## Dependence of the volume per atom of PtSe2 (CdI2 type) on biaxial strain in the (0001) plane

Calculations with PBE+D3(BJ), performed in GPAW, are used to determine the biaxial strain in the (0001) plane at which PtSe2 (CdI2 type) attains a volume per atom of 19.846 Å³, within 0.020 Å³. No settings other than 0, +0.8, +1.6 and +2.4 % are accessible to calculation.

A first calculation at 0 % gives a value of 19.744 Å³. At this stage the result was too low. It is known that stretching a crystal usually gives it more volume. Accordingly, the search moved to +1.6 %, where the calculated value was 19.944 Å³. The straight line through the two most recent points crosses the target at about +0.82 %. A run at +0.8 %, the nearest available setting, gives 19.842 Å³. This result lies within the tolerance, and the search ended.